Let's find which of 15 crystals with the zinc-blende structure reaches a minimum direct gap of 2.72 eV, within 0.20 eV. The minimum direct gap of each candidate comes from G0W0@PBE in VASP, one at a time. We took the structures as relaxed with r2SCAN and then ran the calculations on them.

What we already know for every candidate is the mean atomic mass, listed here.

| candidate | mean atomic mass (u) |
|---|---|
| CdSe | 96 |
| BSb | 66 |
| BAs | 43 |
| HfC | 95 |
| CuBr | 72 |
| BeTe | 68 |
| AlSb | 74 |
| CuCl | 49 |
| ZnTe | 96 |
| ZrC | 52 |
| GaP | 50 |
| CdS | 72 |
| BN | 12 |
| HfGe | 126 |
| SiC | 20 |

We can lean on what is known for crystals with the zinc-blende structure. There, those with a higher mean atomic mass have mostly shown a smaller minimum direct gap, and this guides the choice.

For the first run we take HfC and get 0.55 eV. We're under the target, so the next candidate should have a lower mean atomic mass. CdS has 72 u, and it comes out at 1.87 eV. The linear estimate says a mean atomic mass of about 57 u. The best match left is ZrC, with 52 u, and it comes out at 0.51 eV. Against what the rule of thumb suggests, ZrC takes us further from the target, which shows the mean atomic mass isn't the whole story. We're under the target, so the next candidate should have a lower mean atomic mass. SiC has 20 u, and it comes out at 5.62 eV. A straight line through the last two results puts the target at a mean atomic mass of about 38 u. Of the crystals left, BAs comes nearest with 43 u, and it gives 4.11 eV. Since that's too high, we look for a higher mean atomic mass. For GaP the mean atomic mass is 50 u, and the result is 2.68 eV. That meets the target of 2.72 eV within the tolerance, so this crystal is the answer. The search took six runs.